At which shear strain between [100] and [001] does the mean nearest-neighbour distance of In4AsP3 (Amm2) reach 2.5598 Å, within 0.0005 Å? We answer this with PET-OMat-S+D3(BJ) calculations in UPET. The choice is limited to 0, +1.5, +3 and +4.5 %. A run at a setting in between is not possible.

The first run, at 0 %, gives 2.5628 Å. The first run used the setting at one end of the range, and its result was too high. Only settings on one side remain. The next run uses +1.5 % and gives 2.5608 Å. The last step went the right way, but not far enough. So we go on to +3 %. It gives 2.5584 Å. So none of the available settings works. The results for the neighbours +1.5 % and +3 % enclose 2.5598 Å, yet both lie outside the tolerance. The nearer one is +1.5 %, with 2.5608 Å. A straight line through both results reaches 2.5598 Å near +2.1 %.